I searched for the share of Mo replaced by Ta at which the shear modulus of Mo (bcc) is 96.06 GPa, give or take 4.00 GPa, using EAM in LAMMPS 22 Jul 2025. Keep in mind that the calculations can only be done at 0, 25, 50, 75 and 100 %.

First I tried 75 % and got 76.62 GPa. Too low, but with only one run I couldn't tell which way to move. A second run at 25 % gave 108.48 GPa. A linear estimate from the last two runs gives about 44 %. Running at 50 %, the nearest setting available, gave 86.68 GPa. Neither of the adjacent settings 25 % and 50 % gets within the tolerance, although 96.06 GPa lies between what they give. The best of them is 50 %, with 86.68 GPa. By linear interpolation the target would be reached at about 39 %, which is not one of the available settings.